The target is a minimum direct gap of 2.187 eV for AlGa7N8 (Cm), with a tolerance of 0.010 eV, and the setting to be varied is the pressure. The calculations are done with PBEsol in VASP. It should be kept in mind that the runs are restricted to the settings 0, 2, 4, 6 and 8 GPa.

Starting at 4 GPa, the calculation returns 2.260 eV. The value lies above the target. Since one run alone does not indicate the direction to take, a second calculation is done at 8 GPa, which gives 2.384 eV. A straight line through the last two results reaches the target at about 1.6 GPa. The nearest available setting is 2 GPa, which gives 2.194 eV. The value now agrees with the target of 2.187 eV within the tolerance, and the search is complete after three runs.

The runs discussed so far are summarised in the table below, which keeps the order in which they were performed.

\begin{tabular}{lr}
\hline
pressure (GPa) & minimum direct gap (eV) \\
\hline
4 & 2.260 \\
8 & 2.384 \\
2 & 2.194 \\
\hline
\end{tabular}